## Searching crystals that contain tellurium for a target minimum direct gap

We now ask which of 11 crystals that contain tellurium has a minimum direct gap of 0.653 eV, within 0.090 eV, calculating the minimum direct gap for one candidate at a time with LAK in VASP 6.6.1. The starting point for these calculations was a set of structures already relaxed with PBEsol.

We already know the mean atomic mass of all the candidates, and it is given in the following table.

| candidate | mean atomic mass (u) |
|---|---|
| Cd5HgTe6 (P3m1) | 127 |
| MgZn5Te6 (R3) | 93 |
| AuBiTe2O8 (P2) | 66 |
| SnPb3Te2Se2 (C2/m) | 144 |
| Cd4TeSe2S (Pm) | 96 |
| Mg4TeSeS2 (Cmmm) | 46 |
| Mg3TeSeS (Imm2) | 52 |
| Pb2TeO5 (C2/c) | 78 |
| Cd2TeSe (P3m1) | 108 |
| Ge4Sn2Te3Se3 (Cm) | 96 |
| LiTeH (Pmc2_1) | 45 |

For crystals that contain tellurium, earlier results suggest that the mean atomic mass and the minimum direct gap tend to move in opposite directions: a higher mean atomic mass mostly comes with a smaller minimum direct gap. This helps us choose among the candidates.

1. For the first candidate, Pb2TeO5, the minimum direct gap comes to 3.062 eV.
2. Since the result is too high, SnPb3Te2Se2 comes next. Its mean atomic mass of 144 u is higher. The calculation gives 0.683 eV.

With this result inside the tolerance, we have found the crystal we were looking for.